To find the thickness of a film with (010) faces at which the band gap of TiO2 (Pnma) comes to 2.950 eV within 0.030 eV, we ran PBE calculations in Quantum ESPRESSO. Calculations could be set up at 3.8, 5.7, 7.5 and 9.4 Å and at no other settings.

A first run was made at 3.8 Å and gave 3.590 eV.

After the first run at the end of the range gave too high a value, the only settings left were on one side of it. We ran 7.5 Å next. The result was 3.260 eV.

The direction was right, but the step fell short. We went further, to 9.4 Å, and got 2.943 eV.

That met the target: 9.4 Å, with 2.943 eV, after three runs.